### Finding the biaxial strain in the (0001) plane that gives AlInP2 (P3m1) a target mean nearest-neighbour distance

This search asks at which biaxial strain in the (0001) plane the mean nearest-neighbour distance of AlInP2 (P3m1) reaches 2.4631 Å, within 0.0005 Å. GFN1-xTB calculations in tblite answer it. Runs exist only at the following settings: -0.5, 0, +0.5 and +1 %.

At 0 %, the first calculation yields 2.4663 Å.

The value so far is too high. Since stretching a crystal usually moves its atoms apart, the search moves to -0.5 %, which gives 2.4632 Å. This lies within the tolerance, so the search stops.